## Matching a required maximum atomic spin moment across crystals of space group Pm-3

To determine which of 10 crystals of space group Pm-3 has a maximum atomic spin moment of 1.2 μB (tolerance 0.1 μB), successive PBE calculations were performed in VASP 6.6.1, one candidate at a time.

The density of states near the Fermi level of each candidate, as obtained in earlier calculations, appears in the table below.

```
candidate,DOS within 0.2 eV of the Fermi level (states/eV per atom)
Ti6GaPb,1.43
Mn6AlSi,1.40
FeNiW6,0.92
V6GaSi,1.58
Cr6FeNi,1.38
Mn6AlIn,1.48
V6GaPb,1.61
V6AuSi,1.54
CoIrMo6,1.23
V6AlIn,1.67
```

Among crystals of space group Pm-3, earlier results show that a higher density of states near the Fermi level generally goes with a smaller maximum atomic spin moment. This trend guided the choice of candidates.

We began with V6GaSi, for which the maximum atomic spin moment was calculated to be 0.2 μB.

To raise the value, a candidate with a lower density of states near the Fermi level was selected. CoIrMo6, with 1.23 states/eV per atom, gave 1.2 μB.

This crystal thus satisfies the target of 1.2 μB and concludes the search.